## Finding the biaxial strain in the (001) plane at which Hf2GeSnO8 (Cmmm) reaches a chosen density

Using VASP with PBEsol, several runs were made to find the biaxial strain in the (001) plane at which Hf2GeSnO8 (Cmmm) has a density of 8.134 g/cm³, allowing a difference of 0.008 g/cm³. Calculations can only be carried out at the following settings: -0.5, 0, +0.5 and +1 %.

At 0 %, the first calculation gives 8.075 g/cm³. The current result is too low. From physics it is known that stretching a crystal usually lowers its density. Following this, the next run used -0.5 % and gave 8.130 g/cm³. This meets the target of 8.134 g/cm³ within the tolerance, and the search ends.